**Looking through films with (110) faces for a wanted electron affinity**

Which of 11 films with (110) faces has an electron affinity of 0.690 eV, within 0.100 eV? The electron affinity is calculated with HSE06@PBE in GPAW 26.7.0, one candidate at a time. Structures were relaxed beforehand with PBEsol. Earlier calculations already give the band gap of every candidate. Listed below.

```json
[
  {"candidate": "YAl2N3(110)", "crystal structure": "Cmc2_1", "film": "10.0 Å", "band gap (eV)": 3.1},
  {"candidate": "Cs2SnI4Br2(110)", "crystal structure": "Imm2", "film": "6.6 Å", "band gap (eV)": 1.6},
  {"candidate": "GeSe2(110)", "crystal structure": "I-42d", "film": "8.2 Å", "band gap (eV)": 2.4},
  {"candidate": "HfSiO4(110)", "crystal structure": "F-43m", "film": "11.6 Å", "band gap (eV)": 2.6},
  {"candidate": "Y2Al3Ga5N10(110)", "crystal structure": "–", "film": "10 Å, Y at the surface", "band gap (eV)": 1.7},
  {"candidate": "Cs3I2Br(110)", "crystal structure": "P4/mmm", "film": "9.4 Å", "band gap (eV)": 4.5},
  {"candidate": "GaPO4(110)", "crystal structure": "C222_1", "film": "5.0 Å", "band gap (eV)": 6.4},
  {"candidate": "PbTe(110)", "crystal structure": "rock salt", "film": "9.1 Å", "band gap (eV)": 1.3},
  {"candidate": "RbH(110)", "crystal structure": "rock salt", "film": "8.4 Å", "band gap (eV)": 3.1},
  {"candidate": "CsCl(110)", "crystal structure": "CsCl type", "film": "23.0 Å", "band gap (eV)": 5.7},
  {"candidate": "CsKS(110)", "crystal structure": "half-Heusler", "film": "8.2 Å", "band gap (eV)": 2.5}
]
```

In earlier results for films with (110) faces, a smaller electron affinity was mostly found together with a larger band gap. This steers the choice.

1. For CsKS(110), taken first, the calculated electron affinity is 1.446 eV.
2. Result above target. Next candidate RbH(110), whose band gap of 3.1 eV is larger. It gives 0.801 eV.
3. The value is too high, so the next pick has a larger band gap. Cs3I2Br(110), with 4.5 eV, gives 1.202 eV.
4. The result for Cs3I2Br(110) runs counter to the rule and away from the target, which shows the band gap is not all that matters. The search goes on. Result above target. Next candidate CsCl(110), whose band gap of 5.7 eV is larger. It gives 0.743 eV.

Match found: this is the crystal that was looked for. Search closed.